Goal: one of 10 crystals that contain gallium with an effective electron mass of 0.35 mₑ, within 0.01 mₑ. Candidates are calculated singly with SCAN in VASP 6.6.1. I took the structures from an earlier relaxation with PBEsol.

Earlier calculations provide the band gap for all candidates, as follows.

| candidate | band gap (eV) |
|---|---|
| AlGa5As6 (P31m) | 0.861 |
| ScAlGaInO6 (R3) | 3.696 |
| AlGaO3 (R3c) | 4.638 |
| Zn3GaBN4 (Cc) | 0.886 |
| GaInSeS (Pmn2_1) | 1.233 |
| ZnGa2S4 (I-4) | 2.921 |
| ScAl2Ga3N6 (P31m) | 3.170 |
| GaInBi2O6 (P-6m2) | 1.509 |
| Ga2CdS4 (I-4) | 2.724 |
| Al2GaIn2Sb5 (Cm) | 0.503 |

Among crystals that contain gallium, a larger band gap has mostly gone with a larger effective electron mass in earlier results, and this guides my choice.

The search begins with ScAl2Ga3N6. Its effective electron mass is 0.24 mₑ.

Too low, so I move to a larger band gap and pick AlGaO3 (4.638 eV). The result is 0.35 mₑ.

The result lies within the tolerance, so this crystal is the one sought.